The goal is to find which of 10 crystals that contain indium has a band gap of 2.1 eV, within 0.1 eV. The band gap is calculated with PBE+D3(BJ) in CP2K, one candidate at a time. Before these calculations, all structures were relaxed with PBEsol.

The following table gives the mean atomic mass of each candidate, which is already known.

```
candidate	structure	mean atomic mass (u)
LiInAg2	Heusler	84.38
In2AgAu	Pmma	133.62
In2PN	Pmc2_1	68.66
Ga3In3As5P	Cm	79.93
Ga3InO6	R3	42.00
AlGaIn4P6	Cm	61.82
GaInN2	R-3m	53.14
In4Sb2AsP	Cm	101.09
GaIn3AsP3	Pmm2	72.75
Al2GaIn2P5	Cm	50.82
```

Among crystals that contain indium, a higher mean atomic mass mostly goes with a smaller band gap. This is known from earlier results. It helps us choose the next candidate.

The first candidate is In2AgAu. Its band gap comes out as 0.0 eV. This result is too low. So the next candidate should have a lower mean atomic mass. I chose AlGaIn4P6, with a mean atomic mass of 61.82 u. It gives 1.0 eV. The value lies below the target. A crystal with a lower mean atomic mass is therefore next. This is Ga3InO6, at 42.00 u. The result is 2.1 eV. This crystal meets the target. No further candidates need to be checked.